Using SevenNet with SevenNet-l3i5, we calculate the density of one candidate at a time until one of the 10 crystals of space group I4/mmm comes within 0.2 g/cm³ of 4.7 g/cm³.

To guide the search we use the mean atomic mass, already known for each candidate and listed below.

```
candidate	mean atomic mass (u)
Ba2HfO4	73.88
LaMn2Si2	60.99
Co2NiCu	60.03
Sc3In2N5	43.45
CaCu2Si2	44.67
Mg3Zn2O5	28.37
NdPd2As2	101.38
Hf4N3	108.00
HfCr2CN2	53.75
Sc4InN5	36.47
```

We can use what is known about crystals of space group I4/mmm. In earlier results, those with a higher mean atomic mass mostly had a higher density, and we choose the next candidate accordingly.

1. The first candidate is HfCr2CN2, and its density comes out as 8.7 g/cm³.
2. Too high. We therefore choose Sc4InN5, with a lower mean atomic mass of 36.47 u, and obtain 5.1 g/cm³.
3. The linear estimate gives a mean atomic mass of about 34.55 u. The nearest candidate left is Mg3Zn2O5, whose mean atomic mass is 28.37 u, and its result is 4.8 g/cm³.

That is within the tolerance, so this crystal is the one we wanted.